A crystal of the required density among crystals that contain zirconium

We searched among 10 crystals that contain zirconium for one with a density of 7.4 g/cm³, within 0.2 g/cm³, calculating the density of one candidate at a time with PBE in Quantum ESPRESSO 7.5.

We already had the mean atomic mass for all candidates, as shown in the table.

| candidate | structure | mean atomic mass (u) |
|---|---|---|
| SrCaZr2O6 | Imm2 | 40.6 |
| ZrTaSi | Ima2 | 100.1 |
| ZrTi3Si4 | Pm | 43.4 |
| Sr2ZrRuO6 | Pmna | 46.4 |
| ZrSO5 | Pnma | 29.0 |
| ZrRuC | P-62m | 68.1 |
| Li2ZrWO6 | R3 | 38.5 |
| ZrPd12Si3Ge2 | P-6 | 88.8 |
| SrZrHfPbO6 | R3m | 66.1 |
| LiZr2SbO6 | P4/mmm | 40.7 |

For crystals that contain zirconium, earlier results indicated that a higher mean atomic mass mostly went with a higher density. We used this to choose among the candidates. The first candidate was LiZr2SbO6, whose density came out as 4.8 g/cm³. Since the value was below the target, the search moved to a higher mean atomic mass with ZrRuC, at 68.1 u, which gave 8.9 g/cm³. The linear estimate from the last two runs was a mean atomic mass of about 58.1 u. Among the crystals left, SrZrHfPbO6, at 66.1 u, was nearest, and its calculation gave 7.5 g/cm³. The value was close enough to 7.4 g/cm³, and the search stopped with this crystal.